### Matching a target band gap within a set of crystals that contain gallium

We want to find, among 14 crystals that contain gallium, one with a band gap of 1.841 eV (within 0.100 eV). Each candidate is calculated in turn using PBEsol in GPAW 26.7.0. The atomic positions and cell shapes were taken from a prior HSE06 relaxation.

The table below lists the mean atomic mass of each candidate, which is known in advance.

```
candidate	mean atomic mass (u)
Ga3AsN2 (Cmc2_1)	52.0
GaWBiO6 (P312)	62.1
Al4GaAsP4 (Cm)	37.6
Al3GaP4 (Amm2)	34.3
Zn2GaAgSe4 (I-42m)	78.0
Al2Ga3As5 (Imm2)	63.8
Ga3SbN2 (Cmc2_1)	59.8
GaAsO3 (R3m)	38.5
GaHO2 (Pnma)	25.7
Ga3In2As5 (Imm2)	81.3
Ga2In2Te5S (Cm)	103.9
TaGaO4 (P2/c)	52.4
Ga3PN2 (Cmc2_1)	44.7
GaBiTeO6 (P312)	55.8
```

In crystals that contain gallium, the mean atomic mass and band gap have tended to move in opposite directions in earlier results: a higher mean atomic mass mostly means a smaller band gap. That guides the search. The first candidate, GaHO2, gives 3.489 eV. The value is above the target. A crystal with a higher mean atomic mass is needed, so I took Ga3SbN2 (mean atomic mass of 59.8 u), and it gives 0.685 eV. A linear estimate based on the last two results points to a mean atomic mass of around 45.7 u. I took Ga3PN2, whose mean atomic mass of 44.7 u is closest, and got 1.814 eV. This crystal matches the target within tolerance, which ends the search.